Searching among crystals that contain aluminium for a given minimum direct gap

Among 13 crystals that contain aluminium, we look for one whose minimum direct gap is 3.04 eV, allowing 0.10 eV. Each candidate's minimum direct gap is calculated in turn using AM05 in VASP. Before these calculations, the structures were relaxed with PBE, which is not the method used for the values themselves. The mean atomic mass is already known for every candidate and is listed below:

| candidate | mean atomic mass (u) |
|---|---|
| AlIn4P5 (Imm2) | 64.1 |
| AlGa5N6 (P31m) | 38.3 |
| Al2GaAs2P (Cm) | 50.8 |
| AlIn5P6 (Cm) | 65.6 |
| AlGa2As3 (Cm) | 65.2 |
| ScAlN2 (P3m1) | 25.0 |
| LaAl2GaO6 (R3) | 35.9 |
| AlGa2N3 (P6_3mc) | 34.7 |
| AlGaO3 (Cm) | 28.9 |
| AlIn5N6 (P31m) | 57.1 |
| BaZrAl2O6 (R32) | 37.9 |
| BaAl2SnO6 (R32) | 40.6 |
| AlN (rock salt) | 20.5 |

Earlier results for crystals that contain aluminium show that those with a higher mean atomic mass mostly have a smaller minimum direct gap, and we use this to guide the choice of the next candidate. Beginning with AlGa2N3, we find a minimum direct gap of 2.37 eV. That is too low, so the next candidate should have a lower mean atomic mass: AlGaO3, with 28.9 u, which gives 3.09 eV. We have therefore found the crystal in question and can stop here.